A sequence of runs with MACE-MPA-0+D3(BJ) in MACE is carried out to identify the biaxial strain in the (0001) plane at which the maximum zone-centre phonon frequency without LO shift of Zn5TeC2 (P-62m) equals 616 cm⁻¹ within 2 cm⁻¹. The settings considered here are restricted to -3, -2, -1 and 0 %.

The first run, at -2 %, yields 584 cm⁻¹. This value is too low, and a single run does not show in which direction to proceed, so a second run is made at -3 %. It gives 569 cm⁻¹.

From a straight line through the two most recent results, the target is expected at about +0.1 %. The run is made at 0 %, the nearest available setting, and gives 617 cm⁻¹. The result is therefore sufficiently close to the target of 616 cm⁻¹, and no further runs were needed.